Which of the crystals of three elements has the wanted maximum zone-centre phonon frequency without LO shift?

Among 11 crystals of three elements, one with a maximum zone-centre phonon frequency without LO shift of 622 cm⁻¹, within 20 cm⁻¹, is wanted. The calculations are done with PBEsol in Quantum ESPRESSO 7.5, candidate by candidate.

Earlier calculations give the mean nearest-neighbour distance for every candidate, as shown in the following table.

| candidate | mean nearest-neighbour distance (Å) |
|---|---|
| K2PtC2 (P-3m1) | 2.0979 |
| RbYS2 (R-3m) | 2.8766 |
| LaOF (R-3m) | 2.4429 |
| CaTeO4 (I4_1/a) | 1.9435 |
| Na6S5O (P3) | 2.2641 |
| TlCu2S2 (I4/mmm) | 2.5052 |
| NaNbO3 (Pnma) | 2.0640 |
| ScNi3B2 (P6/mmm) | 2.1854 |
| HfNbC2 (I4_1/amd) | 2.2581 |
| LaAlO3 (I4/mcm) | 2.0235 |
| K2PtCl4 (P4/mmm) | 2.5539 |

In earlier results for crystals of three elements, the mean nearest-neighbour distance and the maximum zone-centre phonon frequency without LO shift mostly move in opposite directions, so a larger mean nearest-neighbour distance points to a lower maximum zone-centre phonon frequency without LO shift. This guides the choice.

For NaNbO3, the first candidate, the calculated maximum zone-centre phonon frequency without LO shift is 900 cm⁻¹. That is too high. Moving to a larger mean nearest-neighbour distance, we take HfNbC2, whose mean nearest-neighbour distance is 2.2581 Å. Its result is 622 cm⁻¹. This result meets the tolerance, so this crystal is the one we wanted.